**Searching crystals of space group C2/m for a target density**

We sought to identify which of 12 crystals of space group C2/m has a density of 6.1 g/cm³, to within 0.3 g/cm³, by calculating the density of one candidate at a time with PBE in VASP. The mean atomic mass of every candidate is known in advance and is given in the following table.

| candidate | mean atomic mass (u) |
|---|---|
| LiBe4 | 9 |
| Ga2S | 57 |
| Nb2C3 | 44 |
| B5C2 | 11 |
| AlSi2B4 | 18 |
| Ge2Sb2Se | 94 |
| Hf3SnTe8 | 140 |
| WSi2 | 80 |
| Fe3CoGe4 | 65 |
| Hf | 178 |
| MoTe2 | 117 |
| Al3H2 | 17 |

Among crystals of space group C2/m, earlier results show that a higher mean atomic mass generally goes with a higher density. This trend guided the choice of candidates.

We began with Fe3CoGe4, for which the density was calculated to be 7.7 g/cm³. The result lies above the target. The next candidate, Nb2C3, has a lower mean atomic mass (44 u) and gave 7.1 g/cm³. A straight line through the last two results places the target at a mean atomic mass of about 9 u. Of the remaining candidates, LiBe4 (9 u) comes closest, and it gave 1.6 g/cm³. With the result below the target, the search moved to AlSi2B4, whose mean atomic mass is higher at 18 u, and obtained 3.0 g/cm³. The search was therefore concluded without a match. The results, taken together with the guiding rule, place the mean atomic mass of the sought crystal between 18 u and 44 u, whereas no remaining candidate lies in that interval. Of the crystals examined, Nb2C3 came nearest, with 7.1 g/cm³.